Sought: the share of Te replaced by As that gives PdPtTe2 (R3m) a lattice parameter a of 3.9866 Å, within 0.0030 Å. All runs were made with rev-vdW-DF2 in VASP. No settings other than 0, 7.14, 12.5 and 25 % were considered in the calculations.

First, a run at 12.5 % is performed, giving 3.9693 Å. As the value is too low and a single run gives no direction, a further run at 25 % is required. It gives 3.9401 Å.

The last two runs, joined by a straight line, place the target at about 5.1 %. At 7.14 %, the nearest setting available, 3.9859 Å is obtained. The target 3.9866 Å is thereby reached within the tolerance, and no further runs were made.